The target is a minimum optical phonon frequency of 76.8 cm⁻¹, within 4.0 cm⁻¹, among 9 crystals of three elements. Each candidate is calculated separately with MACE-MPA-0 in MACE 0.3.16. Earlier calculations give the bulk modulus of each candidate:

```
candidate  structure  bulk modulus (GPa)
MgNiO2         Fd-3m              167.16
Ca4Te3Se       Pm-3m               38.23
Fe2CoNi         Pmm2              162.18
TiNiS2          Imm2               93.76
CoNiRu          C2/m              227.85
La2Zn3Pt3       Amm2               76.35
AlGaBi2           Cm               44.32
Sc6Ga2O        Fm-3m               77.69
NaCrS2          R-3m               65.21
```

The choice is guided by earlier results for crystals of three elements: where the bulk modulus is higher, the minimum optical phonon frequency is mostly higher as well. The first result, for Ca4Te3Se, is 56.4 cm⁻¹. The value is too low, so La2Zn3Pt3 is tried next for its higher bulk modulus of 76.35 GPa. It gives 44.5 cm⁻¹. Against the rule of thumb, La2Zn3Pt3 moved the result away from the target. The bulk modulus alone does not decide, and the search continues. To raise the value, a candidate with a higher bulk modulus was selected. TiNiS2, with 93.76 GPa, gave 76.5 cm⁻¹. This is the crystal that was looked for, and the search ends.